Among 9 crystals that contain carbon, a crystal is sought whose density equals 11.817 g/cm³ to within 0.400 g/cm³. Candidates are calculated one after the other with MACE-MPA-0 in MACE 0.3.16. The following table gives the mean atomic mass of every candidate, which is known in advance.

```
candidate,mean atomic mass (u)
Ta3Nb4VC4 (P3m1),84.45
Si7C (R3m),26.08
Na6TeC (P-6m2),34.69
Ta8C3N5 (Pmm2),97.10
Si7Ge3C4 (Imm2),33.04
GeSnPb7C7 (P3m1),107.86
MnCO3 (R-3c),22.99
NbVSiC (P4/mmm),45.99
HfTaC2 (P-6m2),95.87
```

Within crystals that contain carbon, earlier results show a higher density mostly accompanying a higher mean atomic mass, which guides the selection.

The first crystal calculated is Ta8C3N5, with the result 14.520 g/cm³. The result lies above the target. Moving to a lower mean atomic mass, the next candidate is Ta3Nb4VC4, at 84.45 u, and it gives 10.280 g/cm³. A straight line through the last two results puts the target at a mean atomic mass of about 89.04 u. Of those left, HfTaC2 comes nearest (95.87 u), and it gives 11.633 g/cm³. The result matches the target of 11.817 g/cm³, so this is the crystal that was looked for.